This page records a search for the biaxial strain in the (100) plane that brings the band gap of KMgAs (P4/nmm) to 0.96 eV (tolerance 0.02 eV), using LDA in GPAW 26.7.0. Before these calculations, the structures had been relaxed with PBE. I have -3, -1.5, 0, +1.5 and +3 % to choose from when setting up runs, and nothing in between.

I began with 0 % and got 0.92 eV.

The value is below the target. To see which direction raises it, I ran +3 % next and got 0.64 eV.

I reversed direction and ran -1.5 %, which gives 0.97 eV.

This lies within the tolerance, which ends the search after three runs.